Finding the right biaxial strain in its plane for a chosen band gap in Sn2SeS3 (single layer)

At which biaxial strain in its plane does the band gap of Sn2SeS3 (single layer) reach 1.142 eV, to within 0.005 eV? Calculations with PBEsol in Quantum ESPRESSO 7.5 can answer that. Here the choice is restricted: a run can be set up at 0, +1, +2 and +3 %, but nowhere else.

At 0 %, the starting point, the result is 1.038 eV. With the first run at a limit of the range and its value too low, the remaining candidates all lie on one side. Trying +1 % next gives 1.078 eV. By a linear estimate from the last two runs, the target lies near +2.6 %. The run at +3 %, the nearest setting available, gives 1.142 eV. That is within the tolerance, so the search ends after three runs.